# Finding the share of S replaced by Se that gives Li2S (antifluorite) a target Young's modulus

Using PBEsol in VASP, I searched for the share of S replaced by Se that gives Li2S (antifluorite) a Young's modulus of 68.42 GPa, within 0.80 GPa. Only the settings 0, 25, 50, 75 and 100 % can be calculated here.

The run at 0 % comes first and gives 80.00 GPa. At the extreme setting used first, the computed value is too high. The remaining settings lie on a single side, and 25 % is taken next. It gives 75.45 GPa. The last two runs, joined by a straight line, point to about 64 %. I take 75 % as the nearest setting and obtain 67.93 GPa. With this, the search is done. The result is within the tolerance, and it took three runs.